The formation energy of crystals of three elements and the choice of one crystal to match a target

The exercise asked which of 14 crystals of three elements had a formation energy of -1.290 eV/atom, within 0.100 eV/atom. The formation energy was calculated with MACE-MPA-0+D3(BJ) in MACE 0.3.16, one candidate at a time.

Before the search, we gathered the mean nearest-neighbour distance of each candidate from earlier calculations:

| candidate | structure | mean nearest-neighbour distance (Å) |
|---|---|---|
| La3NbO7 | Pnma | 2.1651 |
| BiSeCl | Pnma | 2.8511 |
| MoTeSe | P6_3mc | 2.6040 |
| SiPbCl6 | P312 | 2.3249 |
| TiSiO4 | I4_1md | 1.7986 |
| SiSn3O8 | Cmmm | 1.9139 |
| Si3GeO8 | C2/m | 1.7839 |
| Zr2SeS3 | P-3m1 | 2.5810 |
| MoTeSe | P-6m2 | 2.6296 |
| AlInS3 | R32 | 2.4409 |
| La2Si2O7 | Fd-3m | 1.9564 |
| Li2ZrO3 | C2/c | 2.0963 |
| GePbP2 | R3m | 2.4172 |
| NbCu3O4 | P-43m | 2.0094 |

The choice was guided by earlier results for crystals of three elements: among them, a larger mean nearest-neighbour distance mostly came with a higher formation energy.

A first run was made for Li2ZrO3, giving -2.918 eV/atom.

Since the value was below the target, the search moved to a larger mean nearest-neighbour distance with MoTeSe (P6_3mc), at 2.6040 Å, which gave -0.468 eV/atom.

A straight line through the last two results put the target at a mean nearest-neighbour distance of about 2.4337 Å. Of the remaining candidates, AlInS3 came nearest, at 2.4409 Å, and gave -0.882 eV/atom.

According to a straight line through the two latest points, the target corresponded to a mean nearest-neighbour distance near 2.2802 Å. We chose SiPbCl6, whose mean nearest-neighbour distance of 2.3249 Å came closest, and obtained -1.243 eV/atom.

The value was close enough to -1.290 eV/atom, and the search stopped with this crystal.